This study identifies, by calculation, the strain along [0001] under uniaxial stress required for the band gap of Mg3Zn2CdSe3S3 (P31m) to equal 1.80 eV within 0.01 eV. All runs use PBEsol as implemented in the unnamed plane-wave code. No settings other than -2.4, -1.2, 0, +1.2 and +2.4 % were included in the calculations.

An initial run at 0 % yields 1.74 eV. As the result lies below the target and the direction of change is not yet known, a second calculation is carried out at +1.2 %. It gives 1.69 eV. A linear estimate based on the last two runs places the target near −1.4 %. The closest setting available is −1.2 %, which yields 1.78 eV. The last step went the right way but stopped short of the target, so −2.4 % is tried next, returning 1.80 eV. Agreement with 1.80 eV is thus achieved within the tolerance, concluding the search after four runs.